Objective: one of 10 crystals of space group Amm2 with a band gap of 3.4 eV, to within 0.1 eV. Method: r2SCAN in VASP, one candidate per run. From earlier calculations, the candidates have the following mean nearest-neighbour distances:

| candidate | mean nearest-neighbour distance (Å) |
|---|---|
| Ta3W2N5 | 2.211 |
| SrTiO3 | 2.097 |
| ZrHfPb2O6 | 2.097 |
| ZrHf6SnO16 | 2.036 |
| Cs2Y2Hg2SeS5 | 2.743 |
| ZrTiVSi3 | 2.620 |
| SnPbSeS | 2.693 |
| Y5GaN6 | 2.215 |
| TaNb2AsO10 | 1.811 |
| La2Mg3Cd5 | 2.928 |

For crystals of space group Amm2, a smaller band gap is mostly found together with a larger mean nearest-neighbour distance, according to earlier results. Candidates are chosen accordingly.

Starting with SrTiO3, the band gap is 2.3 eV. The last value lies below the target. Moving to a smaller mean nearest-neighbour distance, TaNb2AsO10 (1.811 Å) is calculated, and 3.4 eV is obtained. As this result lies within tolerance of the target value, this crystal is the one sought.